At which pressure does the volume per atom of Al2InF9 (P4/mmm) reach 14.252 Å³, within 0.040 Å³? Calculations with MACE-MPA-0 in MACE 0.3.16 answer this. Runs can only be done at 0, 1.5, 3 and 6 GPa. Nothing in between is available.

We start at 0 GPa and obtain 14.547 Å³.

So far the result is too high. It is known that pressure lowers the volume per atom. This points to 1.5 GPa as the next setting, and it gives 14.329 Å³.

The value moved toward the target without reaching it. Going further, to 6 GPa, gives 13.784 Å³.

Between 1.5 GPa and 6 GPa the value crosses the target, so 3 GPa is tried next, giving 14.129 Å³.

The target lies between the results for 1.5 GPa and 3 GPa, two neighbouring settings, but neither result is within the tolerance. The closest is 1.5 GPa, with 14.329 Å³. A straight line between the two results reaches 14.252 Å³ at about 2.1 GPa.